The task is to determine the biaxial strain in the (0001) plane that brings the density of states near the Fermi level of CoNiMo2P2 (P-62m) to 0.604 states/eV per atom, allowing a deviation of 0.004 states/eV per atom. Each run is a PBE calculation in VASP. Consider only -1, -0.5, 0, +0.5 and +1 %, since runs at any other setting are not possible here.

At +1 %, the calculation yields 0.687 states/eV per atom. The first value is too high, and it was obtained at an end of the range. Only one direction is left. Setting 0 % gives 0.636 states/eV per atom.

From the last two runs, a linear estimate gives -0.63 %. The run at the nearest setting, -0.5 %, yields 0.613 states/eV per atom. We proceed further, to -1 %, because the previous step fell short. It gives 0.591 states/eV per atom. No available setting meets the tolerance. The target 0.604 states/eV per atom falls between the results for -1 % and -0.5 %, which are adjacent settings. The closest result is 0.613 states/eV per atom, at -0.5 %. A straight line between the two results gives about -0.70 % for the target.

For reference, every run is collected in the following table, in order of execution.

| strain (%) | DOS within 0.4 eV of the Fermi level (states/eV per atom) |
|---|---|
| 1 | 0.687 |
| 0 | 0.636 |
| -0.5 | 0.613 |
| -1 | 0.591 |